Among 10 films that contain tin, we seek one with a surface energy of 2.38 J/m² ± 0.06 J/m², computing candidates in turn with r2SCAN+rVV10 using the unnamed plane-wave code.

Previously calculated mean nearest-neighbour distances of the candidates are given below.

```
candidate          crystal structure    film  mean nearest-neighbour distance (Å)
ZnSnAsP(010)                      Cc   4.1 Å                               2.3841
NiSn(110)                       Pnma   9.6 Å                               2.4967
CoSn2(101)                    I4/mcm  10.2 Å                               2.6020
La2Ni2Sn(100)                 P4/mbm   3.7 Å                               2.5054
SnPb2Se3(11-20)                P-3m1   8.5 Å                               2.8021
HfSnO4(010)                     Cmmm   3.5 Å                               2.0346
NiIrSn4(101)                  P4/mmm   3.6 Å                               2.6614
SnPb2Te2Se(10-10)              P-3m1   7.8 Å                               2.9419
Ca2SnO4(100)                    Pbam   5.7 Å                               2.1030
SnPbSeS(11-20)                   R3m   8.5 Å                               2.6856
```

Earlier results for films that contain tin show that a larger mean nearest-neighbour distance mostly goes with a lower surface energy, which guides the choice.

The calculation begins with SnPbSeS(11-20) and yields 0.33 J/m². To raise the result, the next candidate has a smaller mean nearest-neighbour distance: HfSnO4(010) at 2.0346 Å, yielding 2.41 J/m². This crystal meets the target of 2.38 J/m², ending the search after two runs.